Among 14 crystals that contain zirconium, we looked for a crystal with an elastic constant C11 of 290 GPa, within 10 GPa. Each candidate was calculated separately with PET-OMat-S in UPET 0.3.1. The table below gives the volume per atom for each candidate, taken from calculations made earlier.

```
candidate,volume per atom (Å³)
ZrTi4N5 (I4/m),10.2
ZrHfC2 (P4/mmm),12.8
ZrCuPb (P6_3/mmc),19.8
ZrW2N3 (P-3m1),10.9
Zr2Hf2NbN5 (R-3m),11.7
SrZrN2 (R-3m),14.7
ZrCdBi2 (R-3m),28.7
ZrWN2 (P-3m1),11.2
ZrAl2Cu (P4/nmm),16.7
ZrAl8 (I4/mmm),17.1
Zr4HfN5 (R-3m),12.0
ZrCo2Si2 (I4/mmm),13.6
Zr5C2N3 (R-3m),12.5
ZrHf3N4 (Pm-3m),11.8
```

Previous results for crystals that contain zirconium pointed to a lower elastic constant C11 in those with a larger volume per atom, and this served as the guide for the search.

ZrW2N3 was taken first, and its elastic constant C11 came out at 405 GPa. With the result too high, we chose SrZrN2, whose volume per atom of 14.7 Å³ was larger. Its calculation gave 294 GPa. This was the crystal we had been looking for, and the search ended there.